This brief records a search for the strain along [100] under uniaxial stress that brings the minimum direct gap of Sr2In2O5 (Ima2) to 1.157 eV, to within 0.004 eV, using TPSS as implemented in VASP. The geometries were not optimised in these runs but taken from relaxations performed with r2SCAN. Only the settings -0.8, 0, +0.8 and +1.6 % are accessible to the calculations.

The run at 0 % returns 1.131 eV. The value falls short of the target, and one run alone does not indicate the direction of change. A second run at +0.8 % yields 1.103 eV. A straight line through the last two runs reaches the target at about -0.74 %. The nearest available setting, -0.8 %, gives 1.159 eV. The target is thereby reached within the tolerance, which ends the search after a total of three runs.

All runs are summarised in the following table in chronological order.

\begin{tabular}{lr}
\hline
strain (\%) & minimum direct gap (eV) \\
\hline
0 & 1.131 \\
0.8 & 1.103 \\
-0.8 & 1.159 \\
\hline
\end{tabular}